Screening crystals of four elements by density

Which of 12 crystals of four elements has a density of 6.701 g/cm³, within 0.200 g/cm³? This is found by calculations with PBE+D3(BJ) in VASP, one candidate at a time. For each candidate, the mean atomic mass is known in advance. The values are as follows.

| candidate | structure | mean atomic mass (u) |
|---|---|---|
| ZrHfTe3Se | P3m1 | 121.9 |
| VSn2Se3S3 | P3m1 | 69.1 |
| LiNbNCl | P-6m2 | 37.3 |
| Li2H2SO5 | P2_1 | 12.8 |
| Bi3SbTe3S3 | R3m | 122.8 |
| Mo2TeSeS2 | R3m | 77.1 |
| AlAuBrN | R3m | 79.5 |
| ZnSiPbS4 | R3m | 61.3 |
| NbW2MoSe8 | P-6m2 | 99.0 |
| LuAgNF | R3m | 79.0 |
| InBPN | P-6m2 | 42.7 |
| Hf2Sn2Te5S3 | Pm | 110.7 |

It has been found for crystals of four elements that, where the mean atomic mass is higher, the density is mostly higher as well. This guides the search. The first candidate is InBPN. Its density comes out as 4.162 g/cm³. The result is too low. A higher mean atomic mass is therefore sought. AlAuBrN is chosen (79.5 u), and it gives 6.605 g/cm³. The crystal sought has therefore been found.